At which biaxial strain in the (100) plane does SiGe (Pmma) reach a maximum zone-centre phonon frequency without LO shift of 502.8 cm⁻¹, within 0.8 cm⁻¹? This is determined by calculations with LDA in CP2K. Runs exist for -3, -2, -1 and 0 % only. Other settings are not covered.

The search starts at 0 %, which gives 491.9 cm⁻¹. The search started at an end of the setting range. That run gave a value below the target, so the remaining candidates all lie on one side of it. −1 % is next and gives 497.5 cm⁻¹.

Fitting a straight line to the last two results puts the target near −1.9 %. The run at −2 %, the closest available setting, gives 503.0 cm⁻¹. The result matches 502.8 cm⁻¹ within the tolerance. The search ends after three runs.